NaTlO2 (R-3m): matching a target mean nearest-neighbour distance by varying the pressure

The question was at which pressure the mean nearest-neighbour distance of NaTlO2 (R-3m) reached 2.3336 Å, within 0.0020 Å. We answered it with PET-OMAD-S calculations in UPET 0.3.1. The answer had to come from runs at 0, 1.5, 3 and 4.5 GPa. Those were the only settings allowed.

The search began at 0 GPa, which gave 2.3451 Å. We had a value that was too high. The physics was clear: pressure usually brings the atoms closer together. So 1.5 GPa came next. Its result was 2.3334 Å. This was within the tolerance. The search stopped.